At which share of K replaced by Rb does the density of K3AuO (Pm-3m) reach 3.956 g/cm³, within 0.040 g/cm³? Calculations with PBEsol in Quantum ESPRESSO 7.5 answer this. The available settings are 0, 33.3, 66.7 and 100 %, and no others can be run.

Starting at 100 %, the calculation gives 4.766 g/cm³. The first run used a setting at one end of the range, and its result was too high. Only settings on one side of it remain. The next run uses 66.7 % and gives 4.528 g/cm³. The last step went the right way but not far enough. The next run, further on at 33.3 %, gives 4.253 g/cm³. The value moved toward the target without reaching it. The next run is further along, at 0 %, and gives 3.950 g/cm³. That lies within the tolerance around the target of 3.956 g/cm³. The search stops here. An interpolation between the runs puts exactly 3.956 g/cm³ at about 0.7 %.